Finding the strain along [001] under uniaxial stress at which ZrHf2TiO8 (Pm) reaches the wanted effective hole mass

To see where the effective hole mass of ZrHf2TiO8 (Pm) comes to 2.690 mₑ within 0.010 mₑ, I varied the strain along [001] under uniaxial stress and calculated each case with PBEsol in SIESTA. Of all the settings, only 0, +1, +2 and +3 % are open to me for runs.

Starting at +3 %, I got a value of 2.748 mₑ.

The value from my first run was too high, and that run had used the last setting available in that direction. That left one side only, so I tried +2 % and got 2.683 mₑ.

This is close enough to 2.690 mₑ, and the search ended with that run.